Question: at which share of Sc replaced by Ga does the mean nearest-neighbour distance of Sc3AlO6 (R3) reach 1.9535 Å, within 0.0030 Å? Calculations with PBE in VASP 6.6.1 answer it. Runs are possible only at 0, 33.3, 66.7 and 100 %.

The first run, at 0 %, gives 1.9905 Å. Because the first run already sits at the end of the available range and its result is too high, the search continues on the one remaining side with 66.7 %, which yields 1.9445 Å. The target lies between the results at 0 % and 66.7 %, so the next run is at 33.3 %, between them: 1.9545 Å. That is close enough to the target of 1.9535 Å, and the search stops after three runs. By interpolation between runs, the value 1.9535 Å falls at about 36.6 %.